### Locating a prescribed minimum optical phonon frequency within a set of crystals of space group Cmc2_1

Which of 11 crystals of space group Cmc2_1 has a minimum optical phonon frequency of 110.5 cm⁻¹, within 3.0 cm⁻¹? Calculations with MACE-MPA-0 in MACE are run for one candidate at a time. The table below lists the bulk modulus for each candidate. These values come from earlier calculations.

| candidate | bulk modulus (GPa) |
|---|---|
| Ba2PbAs2 | 31.2 |
| BaCa2Sb2 | 31.3 |
| ZrHf3Si4 | 157.4 |
| Li2PbO3 | 60.3 |
| Sc2ZrO5 | 151.6 |
| Ge3N2O3 | 145.3 |
| La2ZrTiO7 | 115.5 |
| WMo2N3 | 431.4 |
| Si2N2O | 127.9 |
| AlGaInN3 | 150.0 |
| Ba2MgAs2 | 33.0 |

For crystals of space group Cmc2_1, those with a higher bulk modulus have mostly shown a higher minimum optical phonon frequency in earlier results. The choice of the next candidate follows this pattern.

First, Li2PbO3 is examined. Its minimum optical phonon frequency is 75.7 cm⁻¹. The target lies above this value. The next crystal should have a higher bulk modulus, and ZrHf3Si4, at 157.4 GPa, is chosen. Its result is 90.4 cm⁻¹. Too low a value calls for a higher bulk modulus. The candidate WMo2N3, with 431.4 GPa, is calculated next and gives 110.7 cm⁻¹. This is the crystal that was looked for. No further candidate needs to be examined.